## Screening crystals that contain magnesium for a target band gap

This search looks for a crystal with a band gap of 1.259 eV, within 0.200 eV, among 10 crystals that contain magnesium. Each candidate is calculated separately with HSEsol as implemented in VASP. The crystal structures had been relaxed beforehand with HSE06.

The table below gives the known mean atomic mass of every candidate.

| candidate | mean atomic mass (u) |
|---|---|
| Mg2ZnCdO4 (P3m1) | 36 |
| Mg2ZnAs2 (P3m1) | 53 |
| Mg2HgAs2 (P3m1) | 80 |
| Sr2MgSb2 (Cmc2_1) | 89 |
| Mg6SeS5 (P-62m) | 32 |
| MgSnPbSe3 (P3m1) | 98 |
| MgS (wurtzite) | 28 |
| Mg6Se5S (C2/m) | 48 |
| Mg2Zn2HgSe5 (I-4m2) | 77 |
| MgCN2 (P6_3/mmc) | 16 |

Earlier results show that for crystals that contain magnesium the band gap is mostly smaller when the mean atomic mass is higher. The choice of candidates follows this trend.

For the first candidate, Mg2Zn2HgSe5, the band gap comes out as 1.764 eV. With the value too high, the next choice is Sr2MgSb2, whose mean atomic mass of 89 u is higher. The calculation gives 1.354 eV. This lies within the tolerance, which identifies this crystal as the one sought.